Searching crystals that contain calcium for a given formation energy

The task is to pick from 14 crystals that contain calcium the one whose formation energy comes within 0.20 eV/atom of -1.65 eV/atom. Calculations with PW91 in GPAW 26.7.0 are run for one candidate at a time.

Before any calculation, the mean atomic mass of all candidates is known. It is listed below.

| candidate | mean atomic mass (u) |
|---|---|
| CaAg3 (Cu3Au type) | 91 |
| CaPdCl6 (R-3) | 45 |
| Ca2InAgO4 (P4/mmm) | 46 |
| CaPdBr6 (R-3) | 78 |
| CaF2 (rutile) | 26 |
| BaCaSn2O6 (Fm-3m) | 51 |
| CaPdF6 (R-3) | 33 |
| CaF2 (Pnma) | 26 |
| CaMgS2 (R-3m) | 32 |
| SrCaF4 (R-3m) | 34 |
| CaF2 (P4/mmm) | 26 |
| CaZn2Ga2 (P4/nmm) | 62 |
| Ca3Ag (Cu3Au type) | 57 |
| CaF2 (Pmc2_1) | 26 |

Earlier results for crystals that contain calcium show that those with a higher mean atomic mass mostly have a higher formation energy, and we use this to guide the choice among the candidates.

1. Beginning with CaPdBr6, we find -0.95 eV/atom.
2. We are above the target and therefore move to a lower mean atomic mass. For Ca3Ag, at 57 u, we find -0.06 eV/atom.
3. Contrary to our rule of thumb, Ca3Ag takes us further from the target. Clearly the mean atomic mass does not decide everything, and the search goes on. We are above the target and therefore move to a lower mean atomic mass. For SrCaF4, at 34 u, we find -3.95 eV/atom.
4. Joining the last two results by a straight line, we expect the target near a mean atomic mass of 48 u. The closest remaining candidate is Ca2InAgO4, at 46 u, which yields -1.70 eV/atom.

With this result the search ends, since the crystal matches the target of -1.65 eV/atom.